The question in this section is which of 10 crystals of four elements has a maximum zone-centre phonon frequency without LO shift of 213.97 cm⁻¹, to within 20.00 cm⁻¹. The maximum zone-centre phonon frequency without LO shift was calculated one candidate at a time with PBEsol in GPAW 26.7.0.

The volume per atom of each candidate is already known from earlier calculations and is listed in the table below.

| candidate | structure | volume per atom (Å³) |
|---|---|---|
| Na2Mg3P2S | P4/mmm | 18.779 |
| Hf2SiGeO8 | P2/m | 10.646 |
| MgPb2SeS2 | P3m1 | 23.808 |
| Al4Sb2AsP | Cm | 25.241 |
| K2CuBiCl6 | Fm-3m | 26.975 |
| TiAlCuAg | P4mm | 14.767 |
| Al2In2Sb3P | Pmm2 | 29.060 |
| CuAgBrCl | P3m1 | 23.517 |
| Cs2Pb2Br3Cl3 | Pmmm | 37.912 |
| TiSnPb2O6 | P4/mmm | 12.775 |

Previous results indicate that, for crystals of four elements, those with a larger volume per atom tend to have a lower maximum zone-centre phonon frequency without LO shift. I used this to select the candidates. The search started with Al2In2Sb3P, giving a maximum zone-centre phonon frequency without LO shift of 385.81 cm⁻¹. As this is too high, a crystal with a larger volume per atom was needed, and Cs2Pb2Br3Cl3, at 37.912 Å³, gives 212.03 cm⁻¹. As this falls within the tolerance, this crystal is the one sought, and no further crystals were examined.